For CaC2 (I4/mmm), the pressure was sought at which the density equalled 2.55 g/cm³ to within 0.01 g/cm³. The runs used PBEsol in VASP. Only the settings 0, 2, 4, 6 and 8 GPa were available for the runs.

The search began at 4 GPa, which gave 2.43 g/cm³.

The run left the value too low. As pressure raises the density, the setting was moved to 6 GPa, and the result was 2.50 g/cm³.

The last two runs, joined by a straight line, pointed to about 7.4 GPa. At 8 GPa, the closest available setting, the result was 2.55 g/cm³.

With the result within the tolerance around the target of 2.55 g/cm³, the search was complete after three runs.